This entry seeks, among 12 crystals that contain platinum, one with a maximum lasting d-shell moment of 3.6 μB, within 0.1 μB. The maximum lasting d-shell moment is calculated for one candidate at a time with PBEsol+DMFT in w2dynamics 1.1.5 on the bands of Quantum ESPRESSO 7.5. The geometries used here come from an earlier relaxation with r2SCAN. The calculations assume a paramagnet at 600 K.

Known values of the maximum instantaneous d-shell moment from earlier calculations are collected for all candidates here.

```
candidate              max. instantaneous moment of a d shell (μB)
FePt3 (Cu3Au type)                                             3.1
Ti2Co3Pt2Ir (C2/m)                                             1.6
PdPt3Se8 (R-3)                                                 0.9
NbInPt (half-Heusler)                                          1.8
Ta4NiPt (I422)                                                 1.1
Ni2Pt2W (C2/m)                                                 1.0
Pt2WMo (P4/mmm)                                                1.8
Pt3Rh (Cmmm)                                                   1.3
NbAl5Pt2 (I4/mmm)                                              1.7
Pt3Ru (Cu3Au type)                                             1.7
MnFe2Pt5 (I4/mmm)                                              4.1
Al3PtRu2 (Cmmm)                                                1.4
```

The choice is guided by earlier results for crystals that contain platinum: those with a larger maximum instantaneous d-shell moment mostly have a larger maximum lasting d-shell moment. For Pt2WMo, the first candidate, the calculation gives 0.1 μB. Since the result falls short of the target, MnFe2Pt5 follows, its maximum instantaneous d-shell moment being larger at 4.1 μB. The result is 4.0 μB. Too high a value calls for a smaller maximum instantaneous d-shell moment. The candidate FePt3, with 3.1 μB, is calculated next and gives 2.9 μB. Search outcome: based on the results so far and the rule that guided the search, the wanted crystal should have a maximum instantaneous d-shell moment between 3.1 μB and 4.1 μB. None of the untried candidates falls in that range. The closest result was that of MnFe2Pt5, at 4.0 μB.